The task is to find the biaxial strain in the (001) plane at which ThCu2Sn2 (P4/nmm) has a density of 9.55 g/cm³, within 0.01 g/cm³. The runs use PET-OMat-S in UPET. The setting must be one of -2, -1, 0, +1 and +2 %, as no other runs are possible.

The first run, at +2 %, gives 9.29 g/cm³. Here the value is too low. It is known that stretching a crystal usually lowers its density, so 0 % is chosen next. The run gives 9.42 g/cm³. The straight line through the last two points meets the target near -2.0 %. Next, then, is -2 %, with 9.55 g/cm³. Here the result meets the target of 9.55 g/cm³ within the tolerance, and the search is finished.